For HfTa3C4 (Pm-3m), we look for the biaxial strain in the (111) plane giving a volume per atom of 11.795 Å³, accepting results within 0.020 Å³. The calculations use PBE in the unnamed plane-wave code. Runs are possible at 0, +1, +2 and +3 % and at no other setting.

A first calculation at 0 % returns 11.491 Å³. At this point the result is too low. It is known that stretching a crystal usually gives it more volume, so the search moves to +1 %, obtaining 11.641 Å³.

A linear estimate from the last two results puts the target at roughly +2.0 %, so the next run is at +2 %. It gives 11.795 Å³. This lies within the tolerance, so the search ends.